Searching lithium-doped crystals for a wanted maximum gap near the Fermi level

The goal is to find, among 10 lithium-doped crystals, one with a maximum gap near the Fermi level of 0.4 eV to within 0.1 eV. We compute the maximum gap near the Fermi level candidate by candidate, using PBE in the unnamed plane-wave code.

Here is the distance to the site's neighbours for every candidate, taken from earlier calculations:

```
candidate	crystal structure	defect	mean distance to neighbours (Å)
MgZnCdO3	P3m1	Li-doped, cell of 24 atoms	2.211
Na2O	antifluorite	Li-doped, cell of 48 atoms	2.294
MgTiO3	R-3	Li-doped, cell of 40 atoms	2.191
ZnHg2Te3	C2	Li-doped, cell of 24 atoms	2.770
CdS	I-4m2	Li-doped, +2% biaxial strain in the (001) plane, cell of 32 atoms	2.484
Mg3SbAs	Pmm2	Li-doped, cell of 30 atoms	3.015
Zn2Al3InO8	Cm	Li-doped, cell of 28 atoms	1.974
CdHgS2	R3m	Li-doped, cell of 28 atoms	2.456
NaZnP	P4/nmm	Li-doped, +3% biaxial strain in the (001) plane, cell of 24 atoms	2.563
NaCuO2	C2/m	Li-doped, cell of 48 atoms	2.307
```

Going by earlier results for lithium-doped crystals, those whose distance to the site's neighbours is larger mostly have a maximum gap near the Fermi level that is smaller. That steers the next pick.

1. First up is Li-doped MgZnCdO3, at 1.2 eV.
2. The value is too high. A crystal with a larger distance to the site's neighbours is taken next, Li-doped CdHgS2 (2.456 Å), and gives 0.6 eV.
3. Taking a straight line through the last two results, the target lands at a distance to the site's neighbours near 2.538 Å, so we try Li-doped NaZnP, at 2.563 Å, and get 0.8 eV.
4. That didn't go as expected. With Li-doped NaZnP we landed further from the target, so clearly the distance to the site's neighbours isn't all that matters. Since the value is too high, the next candidate should have a larger distance to the site's neighbours. That is Li-doped ZnHg2Te3, at 2.770 Å, and it yields 0.6 eV.
5. A linear estimate from the last two results suggests a distance to the site's neighbours of roughly 2.977 Å. The nearest remaining candidate is Li-doped Mg3SbAs, with 3.015 Å, and it gives 0.3 eV.

That matches 0.4 eV, so the search ends here after five runs.